### Screening of films with (11-20) faces for ionisation energy

The aim is to find, among 9 films with (11-20) faces, one with an ionisation energy of 6.51 eV to within 0.08 eV. Candidates are calculated one after another using MS2 in VASP. The calculations start from structures previously relaxed with PBE. For each candidate, the band gap is known from earlier calculations and is given here.

<table>
<tr><th>candidate</th><th>crystal structure</th><th>film</th><th>band gap (eV)</th></tr>
<tr><td>Na2BrCl(11-20)</td><td>R-3m</td><td>10.4 Å</td><td>4.41</td></tr>
<tr><td>GeTe(11-20)</td><td>R3m</td><td>6.3 Å</td><td>0.68</td></tr>
<tr><td>NaAuTe(11-20)</td><td>P6_3/mmc</td><td>4.7 Å</td><td>0.70</td></tr>
<tr><td>AlGa2As3(11-20)</td><td>P3m1</td><td>8.1 Å</td><td>1.30</td></tr>
<tr><td>AlBiO3(11-20)</td><td>R3c</td><td>10.8 Å</td><td>2.42</td></tr>
<tr><td>TiSiC2(11-20)</td><td>P3m1</td><td>9.7 Å</td><td>1.14</td></tr>
<tr><td>InN(11-20)</td><td>wurtzite</td><td>7.1 Å</td><td>0.57</td></tr>
<tr><td>Mg3Se2S(11-20)</td><td>P3m1</td><td>8.3 Å</td><td>3.40</td></tr>
<tr><td>CaCd2As2(11-20)</td><td>P-3m1</td><td>4.5 Å</td><td>1.19</td></tr>
</table>

For films with (11-20) faces, earlier results indicate that the ionisation energy is mostly higher where the band gap is larger. This trend guides the choice.

1. First in line is AlBiO3(11-20). Its calculated ionisation energy is 5.82 eV.
2. Too low a result leads to Mg3Se2S(11-20), a candidate with a larger band gap (3.40 eV). The calculation gives 6.46 eV.

The result matches the target of 6.51 eV within the tolerance, so this is the crystal that was looked for.